The target is a lattice parameter a of 5.0747 Å, within 0.0300 Å, among 8 crystals of space group Pc that contain nitrogen. The lattice parameter a is obtained for one candidate at a time from PBE calculations in Quantum ESPRESSO 7.5. Prior to the search, the mean atomic mass of each candidate is known. These values are given below.

| candidate | mean atomic mass (u) |
|---|---|
| Ti3MoN2 | 44.59 |
| Mg2SiGeN4 | 25.67 |
| Zn2SiGeN4 | 35.94 |
| AlGaAsN | 46.41 |
| AlGaSbN | 58.12 |
| AlGaPN | 35.42 |
| MgZnSi2N4 | 25.24 |
| Mg2GeSnN4 | 37.00 |

Earlier results for crystals of space group Pc that contain nitrogen show that those with a higher mean atomic mass mostly have a larger lattice parameter a. This guides the choice of candidates. Starting with Zn2SiGeN4, the calculation gives a lattice parameter a of 5.1588 Å. Since the value is too high, a candidate with a lower mean atomic mass follows, namely AlGaPN with 35.42 u. The calculation gives 5.8567 Å. The value obtained for AlGaPN departs from the target rather than approaching it. This shows that the mean atomic mass is not the only relevant factor, and further candidates are considered. With the value too high, MgZnSi2N4 is chosen next for its lower mean atomic mass of 25.24 u. Its result is 5.0540 Å. Having reached the target after three runs, the search ends with this crystal.